# Which of the crystals that contain iridium has the wanted net spin moment per atom?

Exercise: which of 8 crystals that contain iridium has a net spin moment per atom of 0.56 μB, within 0.06 μB? The net spin moment per atom is calculated with SCAN in VASP, one candidate at a time. All structures were first relaxed. This was done with PBEsol.

We already know the density of states near the Fermi level of every candidate from earlier calculations. The values are as follows.

```
candidate   structure  DOS within 0.2 eV of the Fermi level (states/eV per atom)
CoIr            P-3m1                                                       0.92
Sr2IrS2O2      I4/mmm                                                       0.44
Fe2NiIr          P2/m                                                       0.87
Ir2Pb2O5       P4/mmm                                                       0.47
Al2CoIr        P4/mmm                                                       0.22
Co3Ir      Cu3Au type                                                       0.78
VCo2Ir2Ge       P-6m2                                                       0.75
NdIr3B2        P6/mmm                                                       0.14
```

What do earlier results tell us? For crystals that contain iridium, the net spin moment per atom is mostly larger when the density of states near the Fermi level is higher. We pick candidates with this in mind.

For CoIr, the first candidate, we get 0.97 μB. We are too high. A crystal with a lower density of states near the Fermi level should help. VCo2Ir2Ge has 0.75 states/eV per atom and gives 0.56 μB. The search ends here, since this crystal is the one we looked for.